Question: which of 12 crystals that contain oxygen has a density of 5.63 g/cm³, within 0.10 g/cm³? We calculate the density with MACE-MPA-0 in MACE, one candidate at a time.

The table lists the known mean atomic mass of each candidate.

```
candidate                  mean atomic mass (u)
ScCrO3 (R32)                                 29
SrCdRuO4 (I4mm)                              52
MgZn3O4 (P-43m)                              36
CaTi2O5 (Pmmn)                               27
SrPbO3 (cubic perovskite)                    69
CdBi2O6 (Pmn2_1)                             70
ScAlCdO4 (R3m)                               35
Ti2O3 (R-3c)                                 29
KYZr2O6 (P4/mmm)                             41
BaSrZr2O6 (Cmmm)                             50
Zr3SiO8 (P2/m)                               36
NbCuO3 (R-3c)                                41
```

Earlier results on crystals that contain oxygen link the two properties. Where the mean atomic mass is higher, the density is mostly higher as well, and this guides which candidate to try.

We start with KYZr2O6, which gives 4.74 g/cm³.

Too low, so we go to a higher mean atomic mass: BaSrZr2O6 (50 u), which gives 5.58 g/cm³.

This crystal meets the condition, and the search ends here.